At what strain along [010] under uniaxial stress does the uniaxial stress of Ti4CN3 (Cmmm) come to -4.900 GPa, within 0.900 GPa? This is settled by calculations with PBEsol in VASP. Calculations are available only at -1.6, -0.8, +0.8 and +1.6 %.

Starting at -1.6 %, the result is -9.511 GPa.

It is known that more stretching needs more tensile stress. As the current value is too low, the next run uses -0.8 % and gives -4.595 GPa.

The search thus ends after two runs, the target of -4.900 GPa being met within the tolerance.